It was to be determined at which share of Ba replaced by Sc the lattice parameter a of BaSi2 (CdI2 type) comes to 4.117 Å within 0.005 Å. Calculations were performed with MACE at the MACE-MPA-0 level. Runs are available at 0, 11.11, 16.67 and 25 % only.

The search was started at 16.67 %. The result was 4.060 Å. The first value lies below the target. To establish which way to proceed, a second run was carried out at 11.11 %. The result was 4.068 Å.

The previous change proved too small. Proceeding in the same direction, a run at 0 % was carried out and yielded 4.117 Å. With 4.117 Å at 0 %, the target of 4.117 Å is met. The search required three runs.

In the table below, each run described above is given in the order of execution.

| share replaced (%) | a (Å) |
|---|---|
| 16.67 | 4.060 |
| 11.11 | 4.068 |
| 0 | 4.117 |